To find which of 8 crystals that contain scandium reaches a minimum direct gap of 1.162 eV (within 0.080 eV), candidates were run one by one with PBEsol+U in the unnamed code.

Known values of the volume per atom, from earlier calculations, are as follows.

```
candidate  structure  volume per atom (Å³)
ScAuO2          R-3m                 13.54
CuScO2      P6_3/mmc                 12.61
ScAgO2          R-3m                 13.52
LiScO2          R-3m                 12.33
RbScO2      P6_3/mmc                 16.19
LiScO2      P6_3/mmc                 12.33
ScAuO2      P6_3/mmc                 13.54
CuScO2          R-3m                 12.61
```

For crystals that contain scandium, earlier results link a larger volume per atom to a smaller minimum direct gap in most cases. The choice of candidates follows that trend.

A first calculation for CuScO2 (P6_3/mmc) returns 3.192 eV.

Too high. Moving to a larger volume per atom, the next candidate is RbScO2 (16.19 Å³), which gives 1.141 eV.

The crystal meets the requirement, so no further candidates are checked. Total: two runs.